We look for a crystal among 11 crystals that contain bismuth whose Fermi velocity is 6.35 ×10⁵ m/s, within 0.20 ×10⁵ m/s. The Fermi velocity is calculated with PBE, using GPAW 26.7.0, for one candidate after the other. The crystal structures were relaxed beforehand with PBEsol, a different method from the one used for these calculations.

Before the search begins, the mean atomic mass is known for every candidate. The table lists these values.

\begin{tabular}{lrr}
\hline
candidate & structure & mean atomic mass (u) \\
\hline
PbBi & P4/mmm & 208.09 \\
InTlBi2 & P4/mmm & 184.29 \\
ScBi & rock salt & 126.97 \\
AgAu2Bi & P-6m2 & 177.70 \\
Bi2SbCl & R-3m & 143.79 \\
CuBi & NiAs type & 136.26 \\
MnBi & NiAs type & 131.96 \\
MnSnBiN & P3m1 & 99.16 \\
NiBi & NiAs type & 133.84 \\
CuBiSe2 & R3m & 107.62 \\
CuBiTe2 & R3m & 131.93 \\
\hline
\end{tabular}

We can narrow the search with a trend seen in earlier results for crystals that contain bismuth: those with a higher mean atomic mass mostly also have a higher Fermi velocity.

The search starts with InTlBi2, which gives 8.91 ×10⁵ m/s.

That is too high. Moving to a lower mean atomic mass, we take Bi2SbCl, whose mean atomic mass is 143.79 u. Its result is 6.88 ×10⁵ m/s.

From a linear estimate, a mean atomic mass of about 133.22 u should hit the target. Of the remaining crystals, NiBi is closest at 133.84 u, and its result is 6.26 ×10⁵ m/s.

The search ends here, as this crystal matches what we were looking for.